The target is a volume per atom of 25.228 Å³ for AuPdSn6Bi2 (P2), with a tolerance of 0.050 Å³. The biaxial strain in the (100) plane is varied between runs, each calculated with PBEsol in VASP. At settings other than -2.4, -1.2, 0, +1.2 and +2.4 %, no runs could be done.

A first run is made at -1.2 %. It gives 24.970 Å³. It is known that stretching a crystal usually gives it more volume. With the current value too low, the search therefore moves to 0 %, where the result is 25.229 Å³. The result therefore agrees with the target of 25.228 Å³ within the tolerance, and no further run is needed.